# Identifying, among crystals of three elements, a crystal with the required minimum direct gap

Which of 10 crystals of three elements attains a minimum direct gap of 1.1 eV, within a tolerance of 0.1 eV? Candidates are calculated in turn, at the MS0 level in VASP. The table below lists the mean nearest-neighbour distance of each candidate, taken from calculations carried out previously.

| candidate | structure | mean nearest-neighbour distance (Å) |
|---|---|---|
| Ga2TeS2 | I4_1md | 2.3519 |
| ZrTiO4 | I-4m2 | 1.9889 |
| Mg3Zn2O5 | R-3m | 2.1056 |
| TiInAu | half-Heusler | 2.7098 |
| Ga3AsP2 | Imm2 | 2.3702 |
| LuGaO3 | R-3c | 2.0023 |
| RbNbO3 | P4mm | 2.0865 |
| ZrInAu | half-Heusler | 2.7851 |
| HfInAu | half-Heusler | 2.7620 |
| CuScO2 | P6_3/mmc | 1.9057 |

Earlier results for crystals of three elements show that those with a larger mean nearest-neighbour distance mostly have a smaller minimum direct gap, and this guides the choice of candidate.

The first candidate is ZrInAu, whose minimum direct gap comes out at 0.8 eV.

To raise the result, a candidate with a smaller mean nearest-neighbour distance is needed, and TiInAu (2.7098 Å) is calculated next, giving 1.0 eV.

This is the crystal that was looked for, and no further candidates need be examined.